**A target mean nearest-neighbour distance for HfS3 (P2_1/m) and the biaxial strain in the (001) plane that yields it**

The task is to find the biaxial strain in the (001) plane at which HfS3 (P2_1/m) has a mean nearest-neighbour distance of 2.3246 Å. A deviation of 0.0005 Å is allowed. Each run uses r2SCAN+rVV10 in VASP. The runs are limited to 0, +1.5, +3 and +4.5 %.

We start at +4.5 %. The result is 2.3345 Å. So far the result is too high. Since stretching a crystal usually moves its atoms apart, we move to +3 %. The result is 2.3308 Å. A straight line through the last two runs reaches the target at about +0.5 %. The nearest available setting is 0 %. It gives 2.3245 Å. The value lies within the tolerance. We stop after three runs.